Target: a band gap of 2.44 eV for NaHf2BiO6 (P4/mmm), within 0.02 eV. The setting to vary is the pressure. All runs use TPSS in VASP. Relaxation of the structures was done first, with r2SCAN. Settings are fixed in advance. They are 0, 5, 10 and 20 GPa, and runs are possible at these only.

The opening run uses 5 GPa. It yields 2.23 eV.

The value is too low. With only one run, the right direction is unclear. The second run, at 10 GPa, gives 2.31 eV.

A linear estimate from the last two runs points to about 18.1 GPa. The closest setting that can be used is 20 GPa. The result there is 2.45 eV.

This is within the tolerance. The search ends.

All runs are collected below. The order is the order of calculation.

```json
[
  {"pressure (GPa)": 5, "band gap (eV)": 2.23},
  {"pressure (GPa)": 10, "band gap (eV)": 2.31},
  {"pressure (GPa)": 20, "band gap (eV)": 2.45}
]
```